Calculations with PBE in VASP are used to locate the pressure at which the mean nearest-neighbour distance of Ti (fcc) equals 2.8416 Å to within 0.0040 Å. Runs are available only at 0, 4, 8 and 12 GPa.

The search starts at 0 GPa, where the value is 2.9059 Å. The last result is too high. Given that pressure usually brings the atoms closer together, the search continues with 4 GPa. The result there is 2.8726 Å. A linear estimate from the last two runs puts the target near 7.7 GPa. The closest setting available is 8 GPa, and it yields 2.8431 Å. With 2.8431 Å at 8 GPa, the target of 2.8416 Å is reached after three runs.